Our goal is a crystal with a mean nearest-neighbour distance of 2.324 Å, within 0.020 Å, among 15 crystals that contain selenium. With PBEsol in Quantum ESPRESSO 7.5, we calculate one candidate at a time until we find one. The mean atomic mass of every candidate is known in advance and is given in the following table.

```
candidate   structure  mean atomic mass (u)
CaMnSeS           R3m                  51.5
Sc2Ti2Se7        C2/m                  67.1
La2CuAgSe4       Pma2                  95.6
Cd2SeS         P4/mmm                  84.0
ZnHg6Te6Se        R3m                 151.0
BeCd2SeS2        Imm2                  62.8
Y4Se3            R-3m                  84.6
GeSnSeS3         Ima2                  61.1
Zn2BeSeS2        P3m1                  47.1
Cu3AsSe3S         R3m                  66.8
Au2HgSnSe4      I-42m                 128.6
AlGaSe3           R-3                  66.7
ZrZnSeO2       P4/mmm                  53.5
ZnBePbSe3        P3m1                  86.4
Fe4TeSeS2       P-6m2                  61.8
```

For crystals that contain selenium, earlier results suggest that a higher mean atomic mass mostly goes with a larger mean nearest-neighbour distance. This trend helps us decide which candidate to try next. We begin the search with Zn2BeSeS2, obtaining a mean nearest-neighbour distance of 2.228 Å. That falls short of the target, so we move to Fe4TeSeS2, which has a higher mean atomic mass of 61.8 u. The calculation gives 2.327 Å. This crystal is therefore the one we were looking for, and the search ends here.